# Finding the biaxial strain in the (001) plane that gives MgF2 (rutile) a target maximum zone-centre phonon frequency without LO shift

I searched for the biaxial strain in the (001) plane that gives MgF2 (rutile) a maximum zone-centre phonon frequency without LO shift of 473 cm⁻¹, accepting a deviation of 3 cm⁻¹. All runs used PBE with VASP. It should be said that the calculations are restricted to -1.5, 0, +1.5 and +3 %.

At 0 %, the calculation gives 494 cm⁻¹. That is too high, and a single run does not show which way to go, so the next run was at −1.5 %. It gave 513 cm⁻¹. Drawing a straight line through the two most recent points puts the target near +1.7 %, so the next run is at +1.5 %, the closest setting available, and it yields 475 cm⁻¹. This meets the target within the tolerance. The search is complete after three runs.